Adjustment of biaxial strain in the (001) plane to reach the required strain normal to the plane of VRu (CsCl type)

The task was to find the biaxial strain in the (001) plane at which the strain normal to the plane of VRu (CsCl type) reached 1.52 %, within 0.30 %. This was determined with LDA calculations in VASP. The calculations could be set up at -2, -1, +1 and +2 % and at no other settings.

Run one was done at +2 % and gave −2.51 %.

The last result was too low. The next setting, −1 %, was chosen on the side indicated by the fact that a crystal that is stretched in a plane usually gets thinner across it. It gave 1.37 %. At −1 %, the value of 1.37 % was within tolerance, and the search ended after two runs.